## Reaching a wanted product of resistivity and mean free path in Y2C (R-3m) by adjusting the strain along [0001] under uniaxial stress

For Y2C (R-3m), we look for the strain along [0001] under uniaxial stress that brings the product of resistivity and mean free path to 23.8 ×10⁻¹⁶ Ω m², allowing a deviation of 0.2 ×10⁻¹⁶ Ω m², and we do so by running r2SCAN calculations in the unnamed code. Here the choice is limited: a run can be performed at -3, -1.5, 0, +1.5 and +3 %, and at no other setting.

Starting at 0 %, we obtain 21.6 ×10⁻¹⁶ Ω m². This is too low, and a single run does not tell us which way to move, so we make a second run at +1.5 %. It gives 21.2 ×10⁻¹⁶ Ω m². The direction was wrong, so we move to the other side, to −1.5 %, and find 22.5 ×10⁻¹⁶ Ω m². If we draw a straight line through the last two results, it meets the target at roughly −4.5 %. We therefore run at −3 %, the closest setting available, and obtain 23.9 ×10⁻¹⁶ Ω m². That falls within the tolerance, so no further runs are needed, and the search is complete after four runs.

For reference, the runs discussed above are gathered in the following table in the order in which they were made.

```
strain (%)  resistivity × mean free path (×10⁻¹⁶ Ω m²)
0                                                 21.6
1.5                                               21.2
−1.5                                              22.5
−3                                                23.9
```